**Finding the biaxial strain in the (001) plane that gives YSc4In3N8 (Pm) a chosen strain normal to the plane**

Our task is to find the biaxial strain in the (001) plane at which YSc4In3N8 (Pm) has a strain normal to the plane of 1.0 %, within 0.1 %. Calculations with PBEsol, run in VASP 6.6.1, will answer it. Only the settings -2, -1, +1 and +2 % are open to calculation, and no values in between can be tried.

Starting at +2 %, we find −1.1 %. So far the value is too low. Physics gives a clear hint here: a crystal that is stretched in a plane usually gets thinner across it. Following that hint, we move to +1 % and obtain −0.5 %.

We moved in the right direction, but too little. The next run, further on at −1 %, gives 0.5 %. Drawing a straight line through the last two results, we expect the target at roughly −2.0 %. We run at −2 %, the closest available setting, and obtain 1.1 %. This meets the tolerance, and no further runs are needed.